Finding the biaxial strain in its plane at which MoS2 (single layer) attains a chosen electron affinity

The aim here is to find at which biaxial strain in its plane the electron affinity of MoS2 (single layer) comes to 4.17 eV, within 0.01 eV. I answer this with PBEsol calculations in GPAW 26.7.0. Calculations can be carried out only at the following settings: 0, +0.5, +1 and +1.5 %.

The first run, at +1.5 %, gave 4.43 eV. Starting from an extreme setting gave a value that was too high. With every remaining setting on one side, +1 % was tried next, and the result was 4.34 eV. The last two runs, joined by a straight line, point to about +0.06 %. At 0 %, the closest available setting, I obtained 4.18 eV. This lies within the tolerance around the target of 4.17 eV, so I ended the search after three runs.